# Finding the pressure that gives Mg2Pb (antifluorite) a desired minimum direct gap

We ask at which pressure the minimum direct gap of Mg2Pb (antifluorite) reaches 1.185 eV, within 0.040 eV, and answer this with r2SCAN calculations in GPAW 26.7.0. Runs are available at 0, 2, 4 and 8 GPa and at no other settings.

The first run, at 0 GPa, gives 0.744 eV. Because the first run was already at a limit of the range and came out too low, the remaining choices all fall on one side. 2 GPa was next in line and produced 0.984 eV. The linear estimate based on the last two runs is about 3.7 GPa. Running at 4 GPa, the nearest setting on offer, gives 1.194 eV. This meets the target of 1.185 eV within the tolerance, which concludes the search.